Searching over the pressure for a wanted density in Cs2AgBiBr6 (Fm-3m)

The question is at what pressure the density of Cs2AgBiBr6 (Fm-3m) equals 4.81 g/cm³, give or take 0.03 g/cm³. Each run is an r2SCAN calculation in GPAW 26.7.0. Calculations can be done at 0, 1, 2 and 4 GPa and at no other setting.

The search begins at 1 GPa, with a result of 5.00 g/cm³. The value so far is too high. Since pressure raises the density, the next setting to try is 0 GPa. It gives 4.82 g/cm³. Good enough. The search is finished.